Search for InCu2 (P6_3/mmc): at what pressure is the lattice parameter a equal to 4.3425 Å, within 0.0040 Å? Each run is a PBEsol calculation in VASP. Runs are available only at 0, 2.5, 5 and 7.5 GPa.

At 0 GPa, the first run gives 4.3960 Å. The value is too high, and pressure usually shortens the lattice parameters. So 5 GPa comes next. It gives 4.3405 Å. This is within the tolerance. The search ends.